To find a mean nearest-neighbour distance of 2.8271 Å within 0.0200 Å among 14 crystals that contain tellurium, the candidates are calculated one by one with PET-MAD-S 1.6 in UPET. The mean atomic mass of each candidate is already known and is listed below.

| candidate | mean atomic mass (u) |
|---|---|
| YTeF (P4/nmm) | 79 |
| Zn2Pb2TeSe2S (P3m1) | 108 |
| Mg2ZnTe3 (I-4m2) | 83 |
| Pb2TeS (P4/mmm) | 144 |
| Cu2HgSnTe4 (Fmm2) | 120 |
| Zn8TeSe2S5 (Pm) | 61 |
| Sb2As2Te5Se (Pm) | 111 |
| ZnTe (zinc blende) | 96 |
| In2CdTe4 (I-42m) | 122 |
| CoTe2 (Pnnm) | 105 |
| Ga2HgTe4 (I-4) | 121 |
| Cu6TeSe5 (P3m1) | 75 |
| Mg10TeSe8S (Cm) | 52 |
| Hg4Pb2Te3S3 (P3m1) | 141 |

The choice of candidates is guided by earlier results for crystals that contain tellurium, in which a higher mean atomic mass mostly coincides with a larger mean nearest-neighbour distance. First, Mg2ZnTe3 is calculated, giving a mean nearest-neighbour distance of 2.7290 Å. The result lies below the target. The search therefore moves to ZnTe, whose mean atomic mass is higher at 96 u, and obtains 2.6458 Å. The calculation for ZnTe did not bring the result closer to the target, which shows that factors other than the mean atomic mass play a part. The search goes on. Because the result is too low, In2CdTe4 is calculated next. Its mean atomic mass of 122 u is higher, and it yields 2.8235 Å. The crystal therefore meets the requirement, and no further candidate is examined.